Picking one of the crystals of space group P3m1 by its Fermi velocity

We search 8 crystals of space group P3m1 for a Fermi velocity of 3.827 ×10⁵ m/s. The tolerance is 0.100 ×10⁵ m/s. Candidates are calculated one at a time with r2SCAN+rVV10 in VASP. The crystal structures were relaxed beforehand with PBE+D3(BJ). The mean atomic mass is available for all candidates:

\begin{tabular}{lr}
\hline
candidate & mean atomic mass (u) \\
\hline
TaNF & 71 \\
ZrTeSe & 99 \\
TiTeSe & 85 \\
NbPBr & 68 \\
TaPF & 77 \\
TaSbF & 107 \\
NbAsBr & 83 \\
TaAsF & 92 \\
\hline
\end{tabular}

Earlier results on crystals of space group P3m1 help here. Where the mean atomic mass is higher, the Fermi velocity is mostly higher. The next candidate is chosen on this basis.

The search begins with TaAsF, which gives 7.568 ×10⁵ m/s.

We are above the target. We pick a crystal with a lower mean atomic mass. That is NbPBr, with 68 u, and it gives 3.091 ×10⁵ m/s.

Linear estimate from the last two results: mean atomic mass about 72 u. Closest remaining candidate TaNF (71 u) gives 2.290 ×10⁵ m/s.

The result for TaNF moved away from the target, against the rule of thumb. So the mean atomic mass is not all that counts. The search continues. We are below the target. We pick a crystal with a higher mean atomic mass. That is NbAsBr, with 83 u, and it gives 3.890 ×10⁵ m/s.

This crystal is the one sought. The search took four runs.